Screening crystals that contain nickel for one particular density

Among 10 crystals that contain nickel, we look for a density of 8.9 g/cm³, within 0.2 g/cm³. Calculations with PBEsol in the unnamed plane-wave code handle one candidate at a time. Each candidate comes with a known mean atomic mass:

```
candidate	mean atomic mass (u)
Co2Ni2Cu (R-3m)	59.76
Y2AlGaNi8 (Cmmm)	62.01
Ni5Si3Ge2 (P4/mmm)	52.30
Al3NiCuRh (Cmcm)	51.02
NiIrW2 (Pmmm)	154.65
MnCoNi6 (R-3m)	58.25
CoNiIrSi6 (Imm2)	53.15
Co3Ni3Pd (R3m)	65.61
NiAg3 (P-6m2)	95.58
Ni4W (I4/m)	83.72
```

For crystals that contain nickel, the mean atomic mass and the density tend to rise together. Earlier results show that a higher mean atomic mass mostly means a higher density. The search follows that hint.

We start with NiIrW2. The calculation gives 18.4 g/cm³.

This is above the target. A candidate with a lower mean atomic mass should help, and Co3Ni3Pd has one, at 65.61 u. Its result is 9.8 g/cm³.

Drawing a straight line through the last two results suggests a mean atomic mass of about 56.29 u. Next is MnCoNi6, which comes nearest with 58.25 u. It returns 9.0 g/cm³.

That makes this crystal the answer. It took three runs to find it.